An ionisation energy of 5.94 eV, within 0.10 eV, is sought among 10 films with (010) faces. For this purpose, the candidates are calculated individually with GPAW at the PBE level. For each candidate, the band gap has been obtained in earlier calculations. These values are collected in the table below.

| candidate | crystal structure | film | band gap (eV) |
|---|---|---|---|
| Al2AsP(010) | Cm | 9.9 Å | 0.922 |
| YF3(010) | Pnma | 10.4 Å | 7.177 |
| Au2S3(010) | Fdd2 | 10.8 Å | 0.290 |
| CsGeBr2Cl(010) | Cm | 4.0 Å | 3.402 |
| YTaO4(010) | C2/c | 16.6 Å | 3.549 |
| Ta2O5(010) | Cmmm | 6.6 Å | 1.914 |
| Pb5TeS4(010) | C2/m | 4.3 Å | 1.587 |
| Mg3CdO4(010) | C2/m | 6.2 Å | 0.983 |
| BiSeI(010) | Pnma | 8.4 Å | 1.923 |
| ZrWN2O2(010) | Pc | 5.1 Å | 2.228 |

In earlier results for films with (010) faces, the band gap and the ionisation energy mostly increase together. This relation, limited to films with (010) faces, served as a guide in the search.

1. Starting with Al2AsP(010), a value of 5.51 eV is obtained.
2. Since the value is too low, the search moves to a larger band gap. For Pb5TeS4(010), with 1.587 eV, 4.76 eV is obtained.
3. For Pb5TeS4(010), the deviation from the target increased rather than decreased, indicating that the band gap does not fully account for the result. The search proceeds nonetheless. With the result below the target, CsGeBr2Cl(010) is selected next for its larger band gap of 3.402 eV. This yields 5.94 eV.

This crystal is thus the one sought, and no further candidates were calculated. In total, three runs were made.